Search over pressure for CaV2O6 (C2/m): the volume per atom should come to 14.45 Å³ within 0.20 Å³. Calculations: PBE, VASP. Calculations can be done at 0, 1.5, 3 and 6 GPa only.

Run 1 at 0 GPa yields 15.66 Å³.

Current value: too high. It is known that pressure lowers the volume per atom. This points to 3 GPa as the next setting, and it gives 13.41 Å³.

The last two points put the target near 1.6 GPa on a straight line. Run at 1.5 GPa, the nearest available, gives 14.32 Å³.

That lies close enough to the target of 14.45 Å³, and the search stops here after three runs.